Among 11 crystals that contain phosphorus, the task is to find one with a minimum direct gap of 3.4 eV, within 0.1 eV. Candidates were run with PBEsol in PySCF 2.15.1, one by one. Structures were relaxed with PBE first, and the properties were then calculated on those fixed structures with a different method. For each candidate the mean atomic mass is already known. It is listed here.

<table>
<tr><th>candidate</th><th>structure</th><th>mean atomic mass (u)</th></tr>
<tr><td>Al2AsP</td><td>P-4m2</td><td>39.96</td></tr>
<tr><td>Ga2AsP</td><td>P-4m2</td><td>61.34</td></tr>
<tr><td>RuAsP</td><td>Pmn2_1</td><td>68.99</td></tr>
<tr><td>BP</td><td>zinc blende</td><td>20.89</td></tr>
<tr><td>Al12Sb3As8P</td><td>Cm</td><td>54.98</td></tr>
<tr><td>AlInP2</td><td>R3m</td><td>50.94</td></tr>
<tr><td>BaCd2P2</td><td>P-3m1</td><td>84.82</td></tr>
<tr><td>AlInP2</td><td>P-4m2</td><td>50.94</td></tr>
<tr><td>BaPSe3</td><td>P2_1/c</td><td>81.04</td></tr>
<tr><td>Al3GaP4</td><td>P-43m</td><td>34.32</td></tr>
<tr><td>Al3InAs2P2</td><td>Fmm2</td><td>50.94</td></tr>
</table>

Earlier results for crystals that contain phosphorus show that those with a higher mean atomic mass mostly have a smaller minimum direct gap. This guides the choice of the next candidate.

The search begins with Al12Sb3As8P, which gives 1.3 eV. Too low, so we looked for a lower mean atomic mass. The choice is BP, whose mean atomic mass is 20.89 u, and the result is 3.4 eV. This crystal meets the target of 3.4 eV and is the one we wanted. The search took two runs.